**Screening crystals of space group R3m for a target density**

Among 12 crystals of space group R3m, the aim is a density of 10.055 g/cm³ (tolerance 0.200 g/cm³). Candidates are calculated one by one using MACE-MPA-0 in MACE 0.3.16. Known values of mean atomic mass for the candidates are as follows.

<table>
<tr><th>candidate</th><th>mean atomic mass (u)</th></tr>
<tr><td>YSc3AlN5</td><td>32.1</td></tr>
<tr><td>BaSrZr2O6</td><td>50.3</td></tr>
<tr><td>Al4Sb2PN</td><td>49.6</td></tr>
<tr><td>Mg5Te4Se</td><td>71.1</td></tr>
<tr><td>AlBN2</td><td>16.5</td></tr>
<tr><td>CaPCN</td><td>24.3</td></tr>
<tr><td>AlGaSbP</td><td>62.4</td></tr>
<tr><td>Ca3AsPO8</td><td>27.2</td></tr>
<tr><td>Zr2Hf2N3</td><td>83.1</td></tr>
<tr><td>PbZrO3</td><td>69.3</td></tr>
<tr><td>CsAlBr2Cl2</td><td>65.1</td></tr>
<tr><td>HfNbSiC</td><td>77.9</td></tr>
</table>

The choice of the next candidate follows a trend seen in earlier results for crystals of space group R3m: a higher mean atomic mass mostly accompanies a higher density.

The search begins with Ca3AsPO8. Its calculated density is 3.616 g/cm³.

Since the value lies below the target, we choose Zr2Hf2N3, a crystal with a higher mean atomic mass (83.1 u). It returns 10.143 g/cm³.

No further candidates need to be examined, since this crystal meets the tolerance.